Sought: the strain along [001] under uniaxial stress that gives CdS (zinc blende) a volume per atom of 24.622 Å³ ± 0.010 Å³. Method: PET-OMAD-S. Program: UPET. Calculations are available only at -3, -1.5, 0, +1.5 and +3 %.

An initial calculation at 0 % gives 24.743 Å³. It is known that stretching a crystal usually gives it more volume. As the value so far is too high, the search continued with -3 %. The result was 24.624 Å³. The run at -3 % gives 24.624 Å³, which is within tolerance. The search is complete.